Searching among crystals that contain phosphorus for a target minimum direct gap

This part of the report searches 12 crystals that contain phosphorus for one with a minimum direct gap of 0.9 eV, within 0.1 eV, and the minimum direct gap of each candidate is calculated in turn with r2SCAN in the unnamed code. The table below lists the known mean atomic mass of all the candidates.

| candidate | mean atomic mass (u) |
|---|---|
| IrGeP (Pmn2_1) | 99 |
| Al2In2AsP3 (Amm2) | 56 |
| Ag3PS4 (Pmn2_1) | 60 |
| FePI (Pmn2_1) | 71 |
| Li4Zn4AsP3 (P-43m) | 38 |
| AlGaAsP (Cm) | 51 |
| Al2AsP (Pmn2_1) | 40 |
| AlGa3As2P2 (R3m) | 56 |
| Al3Ga2AsP4 (R3m) | 42 |
| Ga2In3As3P2 (R3m) | 77 |
| Al6GaP7 (Cm) | 32 |
| Al3Ga5As4P4 (Cm) | 53 |

Previous results for crystals that contain phosphorus reveal a tendency for a higher mean atomic mass to accompany a smaller minimum direct gap, and the candidates were chosen with this in mind.

The first calculation was done for Al3Ga5As4P4, and the result is 1.9 eV.

This is too high, so the next candidate should have a higher mean atomic mass: Ga2In3As3P2, with a mean atomic mass of 77 u, which gives 0.3 eV.

From a linear estimate based on the last two results, the target lies at a mean atomic mass of about 68 u. I therefore chose FePI, the nearest remaining candidate with 71 u, which gives 0.9 eV.

This is close enough to the target of 0.9 eV, so this crystal is the one that was sought, found after three runs.